Which biaxial strain in the (0001) plane gives HfVN2 (P-6m2) a volume per atom of 10.029 Å³, within 0.030 Å³? Each run is a PBEsol calculation in VASP 6.6.1. Runs are limited to -1.2, 0, +1.2 and +2.4 %.

Starting at 0 %, the result is 9.864 Å³. Current value: too low. It is known that stretching a crystal usually gives it more volume. This points to +2.4 % as the next setting, and it gives 10.210 Å³. Drawing a straight line through the last two results gives about +1.1 %. +1.2 % is the nearest setting and yields 10.037 Å³. This is within the tolerance, so the search ends.